Question: at which pressure does the mean nearest-neighbour distance of NiAs (NiAs type) reach 2.3859 Å, within 0.0030 Å? Calculations with PBEsol in SIESTA 5.4.2 answer it. We can run at 0, 5, 10 and 15 GPa only.

The first run, at 5 GPa, gives 2.4066 Å. Pressure usually brings the atoms closer together. With the current value too high, the next setting is 10 GPa, which yields 2.3848 Å. The target, 2.3859 Å, is reached within tolerance, so the search ends here after two runs. Exactly 2.3859 Å would lie at about 9.75 GPa, interpolated between runs.